Using UPET with PET-MAD-S 1.6, runs for RbBr (rock salt) at different values of pressure are made until the mean nearest-neighbour distance comes within 0.007 Å of 3.332 Å. Available settings for the runs: 0, 0.5, 1 and 2 GPa, and no others.

First run at 1 GPa: 3.391 Å. Result too high at this point. It is known that pressure usually brings the atoms closer together. Following that, 2 GPa was tried and gave 3.334 Å. Close enough to 3.332 Å. Done after two runs.